## The mean nearest-neighbour distance of crystals of three elements compared with a target value

Which of 10 crystals of three elements has a mean nearest-neighbour distance of 2.513 Å, within 0.010 Å? The mean nearest-neighbour distance is calculated for one candidate at a time, with PBEsol in the unnamed code. The candidates are listed below together with their known mean atomic mass.

```
candidate	structure	mean atomic mass (u)
W4Si3Ge5	Imm2	98.56
AlIn4Sb5	R3m	109.51
KAsO2	R-3m	36.50
TaIrSi	Pnma	133.75
MgPb6Se7	R-3m	130.02
IrWGe2	Heusler	130.33
Al6NiPt3	P3m1	80.58
TiTa2W	Heusler	148.40
In5SbAs4	Imm2	99.55
In2SbAs	R3m	106.58
```

In the earlier results for crystals of three elements, the mean nearest-neighbour distance was mostly larger for crystals whose mean atomic mass is higher. This trend guided the order in which candidates were examined.

For the first candidate, MgPb6Se7, a value of 2.991 Å is found.

A crystal with a lower mean atomic mass is required, as the last value is too high. KAsO2, whose mean atomic mass is 36.50 u, yields 2.327 Å.

Since the value is too low, a candidate with a higher mean atomic mass is chosen. Al6NiPt3 (80.58 u) gives 2.493 Å.

A straight line through the last two results puts the target at a mean atomic mass of about 85.89 u. Of the remaining candidates, W4Si3Ge5 comes closest with 98.56 u, and it gives 2.629 Å.

Outcome of the search: no match found. The interval from 80.58 u to 98.56 u in mean atomic mass was pointed to by the data and by the selection rule, and no untried candidate is located there. The closest value, 2.493 Å, belongs to Al6NiPt3.